Which of 16 tin-doped crystals has a substitution energy of 3.3 eV, within 0.2 eV? We calculate the substitution energy one candidate at a time with rev-vdW-DF2 in VASP. The table below lists the change in volume per atom for each candidate, taken from earlier calculations.

| candidate | crystal structure | defect | change in volume (%) |
|---|---|---|---|
| GeBi2Te4 | R-3m | Sn-doped, cell of 28 atoms | -1.2 |
| Bi4As2Se3 | P-3m1 | Sn-doped, cell of 36 atoms | 0.2 |
| Ge2SeS | Pmn2_1 | Sn-doped, cell of 32 atoms | 1.2 |
| BN | P-6m2 | Sn-doped, cell of 36 atoms | 18.1 |
| GeSb2Te2S2 | R3m | Sn-doped, cell of 28 atoms | 1.5 |
| GeSb2Te4 | R3m | Sn-doped, cell of 28 atoms | -0.5 |
| GeBi4Se7 | P-3m1 | Sn-doped, cell of 36 atoms | -0.8 |
| PbO | P4/nmm | Sn-doped, cell of 32 atoms | -0.8 |
| InSiTe3 | P-31m | Sn-doped, cell of 30 atoms | -0.2 |
| GeSb4Te7 | P-3m1 | Sn-doped, cell of 36 atoms | -0.5 |
| VSbSe4 | P-6m2 | Sn-doped, +2% biaxial strain in the (0001) plane, cell of 24 atoms | 0.6 |
| GeSb2S4 | R3m | Sn-doped, cell of 28 atoms | -0.6 |
| WS2 | P6_3/mmc | Sn-doped, cell of 24 atoms | 4.0 |
| ScAlSe3 | P3m1 | Sn-doped, cell of 35 atoms | 2.1 |
| Cr2SiGeTe6 | R3 | Sn-doped, cell of 30 atoms | 2.7 |
| TiSe2 | CdI2 type | Sn-doped, cell of 27 atoms | 3.2 |

Earlier results on tin-doped crystals guide the search. In that group, crystals whose change in volume per atom is larger mostly have a higher substitution energy.

Sn-doped GeBi4Se7 comes first. Its substitution energy is 0.2 eV. The value lies below the target, so the next candidate has a larger change in volume per atom: Sn-doped WS2 at 4.0 %, giving 3.4 eV. That matches the target 3.3 eV within the tolerance, and the search stops at this crystal after two runs.